Goal: find the biaxial strain in the (0001) plane at which the minimum direct gap of MgSnTeS (R3m) equals 2.072 eV to within 0.020 eV. Method: TASK calculations in GPAW 26.7.0. The structures used here are not relaxed with the same method. They were relaxed earlier with r2SCAN+rVV10. The available settings are -1.5, -1, -0.5 and 0 %. Values between them cannot be run.

Starting at 0 %, the calculation gives 1.896 eV. The result of the first run, made at the edge of the range of settings, was below the target. This leaves settings on one side only. Of these, -0.5 % is run next, with the result 1.964 eV. A straight line through the last two runs reaches the target at about -1.29 %. The nearest available setting is -1.5 %, and it gives 2.116 eV. A linear estimate from the last two runs puts the target near -1.21 %. We use the closest available setting, -1 %. It gives 2.038 eV. Here the search stops without success. The closest result is 2.038 eV, from -1 %. It is one of two neighbouring settings, -1.5 % and -1 %, whose results lie on either side of the target of 2.072 eV. Neither is within the tolerance. A straight line between these two results meets the target at about -1.22 %.